The question here is which shear strain between [001] and [100] gives Si2GeSnO8 (Immm) a mean nearest-neighbour distance of 1.806 Å, to within 0.010 Å. Calculations with rigid-ion Morse, run in LAMMPS 22 Jul 2025, are used to answer it. Calculations are available only at the following settings: 0, +1.5, +3 and +4.5 %.

At 0 %, the starting point, the calculation gives 1.838 Å.

The value obtained at the extreme setting used first is too high. This leaves only the settings on one side to be examined, beginning with +3 %, for which the calculation gives 1.784 Å.

Assuming a straight-line dependence through the last two runs, the target would be met at about +1.8 %. At +1.5 %, the nearest available setting, the result is 1.785 Å.

No available setting meets the target. The neighbouring settings 0 % and +1.5 % give results on either side of 1.806 Å, yet both fall outside the tolerance. Of the two, +1.5 % comes closest at 1.785 Å, and linear interpolation places the target at about +0.9 %.